Which of 15 crystals that contain yttrium has a transverse speed of sound of 3.8 km/s, within 0.1 km/s? The transverse speed of sound is calculated for one candidate at a time with PBEsol in the unnamed code.

Known values of mean atomic mass for all candidates:

| candidate | structure | mean atomic mass (u) |
|---|---|---|
| YAlO3 | cubic perovskite | 33 |
| YInCu2 | Heusler | 83 |
| YIn4N5 | C2/m | 62 |
| YGa2InO6 | P-3m1 | 44 |
| YTaO4 | Cmc2_1 | 56 |
| Y2ZnPt | P4/mmm | 110 |
| HoY3N4 | Pm-3m | 61 |
| Lu3YO6 | R3 | 71 |
| YMgAg | P-62m | 74 |
| YMg | CsCl type | 57 |
| Y2Se3 | P-3m1 | 83 |
| YSc2InAs4 | I4/mmm | 74 |
| YScAlGaN4 | Cm | 36 |
| YNbN2 | P6_3/mmc | 52 |
| Y3InO6 | Pc | 48 |

Among crystals that contain yttrium, a higher mean atomic mass has mostly gone with a lower transverse speed of sound in earlier results, and the search uses this.

YAlO3 is calculated first and gives 5.2 km/s.

Since the value exceeds the target, we pick YIn4N5, with a higher mean atomic mass of 62 u. Its result is 3.5 km/s.

Drawing a straight line through the last two points gives a mean atomic mass of about 57 u for the target. YMg, with 57 u, is the nearest remaining candidate and gives 2.5 km/s.

Contrary to what its mean atomic mass suggests, the value for YMg moved away from the target. Factors other than the mean atomic mass matter, and the search goes on. Since the value falls short of the target, we pick YScAlGaN4, with a lower mean atomic mass of 36 u. Its result is 3.8 km/s.

This crystal is the match, and the search concludes.